### Controlling the maximum zone-centre phonon frequency without LO shift of BeS (zinc blende) through the strain along [001] under uniaxial stress

A search was made for the strain along [001] under uniaxial stress at which the maximum zone-centre phonon frequency without LO shift of BeS (zinc blende) equals 602 cm⁻¹ to within 1 cm⁻¹, using PBEsol+D3(BJ)-ATM as implemented in the unnamed plane-wave code. Calculations are available only at -3, -2, -1 and 0 %, so the search is confined to these settings.

The value obtained at 0 %, the starting point, is 596 cm⁻¹.

With the first run placed at one end of the range of settings and its result too low, the remaining candidates all lay on one side, and the following run, at -1 %, gave 599 cm⁻¹.

A straight line through the last two results reaches the target at about -2.0 %. The nearest available setting is -2 %, which gives 602 cm⁻¹.

This is close enough to the target of 602 cm⁻¹, and the search ended after three runs.